Picking out one of the crystals of space group P-42_1m by its formation energy

Which of these 9 crystals of space group P-42_1m has a formation energy of -2.4596 eV/atom, within 0.1000 eV/atom? We find out by calculating formation energy for one candidate after another with r2SCAN in VASP 6.6.1. Here is the mean nearest-neighbour distance of each candidate, from earlier calculations:

```
candidate,mean nearest-neighbour distance (Å)
NbWO4,2.000
AlAgTe2,2.781
Au3Se2,2.591
Na2SrSiS4,2.387
HfGeO4,1.933
Sr2MgGe2O7,1.903
MgSb2O6,1.934
Ta2PdO6,1.934
SnSiO4,1.831
```

In crystals of space group P-42_1m, the trend from earlier results is that the formation energy is mostly higher where the mean nearest-neighbour distance is larger. We'll let that guide the choice.

We begin with HfGeO4 and get a formation energy of -2.7913 eV/atom. Too low. Next is NbWO4, whose mean nearest-neighbour distance is larger at 2.000 Å, and it gives -2.4350 eV/atom. That matches the target of -2.4596 eV/atom within the tolerance, so this crystal is the one we wanted.